Which of 12 crystals of space group P-3m1 has an effective electron mass of 0.454 mₑ, within 0.020 mₑ? The effective electron mass is calculated with PBE in VASP, one candidate at a time. The structures come from an earlier relaxation with PBEsol.

The table below gives the band gap of every candidate, taken from earlier calculations.

```
candidate     band gap (eV)
Ba3TiSn2O9            2.657
K2PdC2                1.395
Ba3HfSn2O9            2.639
Sc2InN3               1.020
Cs2PdC2               1.649
Ba3Hf2TiO9            2.628
Ba5Ta2Nb2O15          3.224
Ba3Hf2SnO9            4.331
Sr5Ta2Nb2O15          3.182
ScInN2                0.706
Mg3SO2                0.522
Ba3ZrHf2O9            3.445
```

Previous results for crystals of space group P-3m1 suggest a link: a larger band gap mostly comes with a larger effective electron mass. The choice of candidates follows this. The search starts with Mg3SO2, which gives 0.289 mₑ. That is too low, so the next candidate has a larger band gap: K2PdC2, with 1.395 eV. It gives 0.377 mₑ. Too low. The search moves to a larger band gap and takes Ba3Hf2TiO9 (2.628 eV). Its result is 0.683 mₑ. A straight line through the last two results reaches the target at a band gap near 1.705 eV. Next is Cs2PdC2, closest at 1.649 eV, which gives 0.449 mₑ. This is the crystal the search was aiming for.